### Finding one of the crystals that contain sulfur with the wanted effective hole mass

The question for this part of the work was which of 14 crystals that contain sulfur reaches an effective hole mass of 0.21 mₑ, within 0.05 mₑ. We answered it with r2SCAN calculations in GPAW 26.7.0, one candidate after another.

As a starting point, the minimum direct gap of each candidate, obtained in earlier calculations, is given in the table below.

| candidate | structure | minimum direct gap (eV) |
|---|---|---|
| Al4SeC2S | I-4 | 1.89 |
| CaCdHg6S8 | P-42m | 0.61 |
| CsCu3S2 | P-3m1 | 1.98 |
| CdPbTeS | R3m | 1.23 |
| Na3TaS4 | I-43m | 2.54 |
| Cs3CuS | P6_3/mmc | 2.02 |
| ZnAlGaS4 | I-4 | 3.48 |
| Mg5HgTe3S3 | P3m1 | 0.80 |
| ZrSO | half-Heusler | 1.94 |
| InAgTeS | I2_12_12_1 | 0.68 |
| K2TaAgS4 | Fddd | 2.76 |
| Mg2Cd6Se5S3 | Cm | 1.47 |
| Cd2Ag4GeSnS8 | Pm | 0.87 |
| Na6ZnS4 | P6_3mc | 2.73 |

Since earlier work on crystals that contain sulfur found that a larger minimum direct gap usually accompanies a larger effective hole mass, the candidates were chosen with this in mind. For ZnAlGaS4, the first candidate, the effective hole mass turned out to be 0.56 mₑ. That was higher than wanted, so the search continued with Na6ZnS4, which has a smaller minimum direct gap at 2.73 eV. Its result was 0.81 mₑ. The value for Na6ZnS4 went the wrong way, contrary to the rule we had assumed, so other influences besides the minimum direct gap must play a part. We kept searching. Since the value lay above the target, the next candidate was Cs3CuS, which has a smaller minimum direct gap of 2.02 eV, and its calculation returned 3.44 mₑ. The result for Cs3CuS moved away from the target, contrary to the rule of thumb, so the minimum direct gap is evidently not all that counts. We continued the search from there. Since the value lay above the target, the next candidate was InAgTeS, which has a smaller minimum direct gap of 0.68 eV, and its calculation returned 0.23 mₑ. The search therefore stopped with this crystal as the one being looked for.